# Finding the share of I replaced by Cl that gives CuI (zinc blende) a wanted bulk modulus

Question: at what share of I replaced by Cl is the bulk modulus of CuI (zinc blende) equal to 52.76 GPa, within 0.70 GPa? Method: PBEsol calculations with VASP 6.6.1. Only the settings 0, 25, 50, 75 and 100 % are available for runs.

The search begins at 75 %, which gives 57.16 GPa. The value is too high. With only one run we cannot yet tell which direction lowers it, so a second run follows at 50 %: 52.98 GPa. That is close enough to 52.76 GPa, so we stop.